The question was at which biaxial strain in the (0001) plane the volume per atom of InSe (P-6m2) would reach 29.111 Å³, within 0.070 Å³, and we answered it with r2SCAN+D3(BJ) calculations in VASP. Only the settings -1.2, 0, +1.2 and +2.4 % are admissible for the calculations.

We opened with a run at 0 %. It returned 29.569 Å³. At this point the value was too high. We knew that stretching a crystal usually gives it more volume, so we moved to -1.2 %, which gave 29.115 Å³. That fell inside the tolerance, and we were done after two runs.